The task is to determine the biaxial strain in its plane at which the minimum optical phonon frequency of WMoS4 (single layer) reaches 138.7 cm⁻¹, within 0.6 cm⁻¹. This is addressed by calculations with PBEsol in GPAW 26.7.0. Only the following settings can be evaluated: 0, +1, +2 and +4 %.

A first calculation at 0 % yields 144.6 cm⁻¹.

The first run used the setting at one end of the available range, and its result was too high. Only settings on one side therefore remain, and the next run uses +1 %. It gives 141.3 cm⁻¹.

From a straight line through the previous two points, the target should be reached at roughly +1.8 %. The next run, at +2 %, gives 138.3 cm⁻¹.

This meets the tolerance, and the search is complete after three runs.